To find the biaxial strain in the (0001) plane at which SnSeS (P3m1) has a volume per atom of 24.153 Å³ (within 0.020 Å³), I ran a series of PBE+D3(BJ) calculations with VASP. Only -0.5, 0, +0.5 and +1 % are available as settings for the runs.

At +1 %, the first result is 24.261 Å³. Because stretching a crystal usually gives it more volume, a result that is too high points toward 0 %. Running that setting gives 24.035 Å³. A straight line through the last two runs reaches the target at about +0.52 %. The nearest available setting is +0.5 %, which gives 24.156 Å³. The result is within the tolerance, which ends the search after three runs.

The table below lists every run from the steps above, in the order they were carried out.

| strain (%) | volume per atom (Å³) |
|---|---|
| 1 | 24.261 |
| 0 | 24.035 |
| 0.5 | 24.156 |